We look among 11 crystals of three elements for one with a mean nearest-neighbour distance of 2.65 Å, within 0.03 Å. The mean nearest-neighbour distance is calculated for one candidate at a time, with LDA in SIESTA.

We already know the mean atomic mass of all candidates. The table shows it.

| candidate | mean atomic mass (u) |
|---|---|
| Sc3AlN4 (P-43m) | 27.23 |
| GePb8C7 (P3m1) | 113.39 |
| Sn2SbI (P-6m2) | 121.52 |
| InAuSn (I4/mmm) | 143.50 |
| Co2Ni3Si10 (R-3m) | 38.32 |
| PtTeSe (P3m1) | 133.88 |
| Cs2CuCl4 (I4/mmm) | 67.31 |
| WSO2 (P4/mmm) | 61.97 |
| MgHfF6 (R-3) | 39.60 |
| AlIn2Sb3 (C222_1) | 103.65 |
| CoNi3Si2 (P2_1/m) | 48.53 |

The choice follows a trend from earlier results for crystals of three elements: where the mean atomic mass is higher, the mean nearest-neighbour distance is mostly larger.

The first candidate is Sc3AlN4. Its mean nearest-neighbour distance comes out at 1.98 Å.

Below the target, the search moves to a higher mean atomic mass and takes AlIn2Sb3 (103.65 u). This gives 2.70 Å.

This is too high, so a crystal with a lower mean atomic mass is next: Cs2CuCl4, with 67.31 u. It gives 2.66 Å.

The result is close enough to 2.65 Å, so this is the crystal looked for.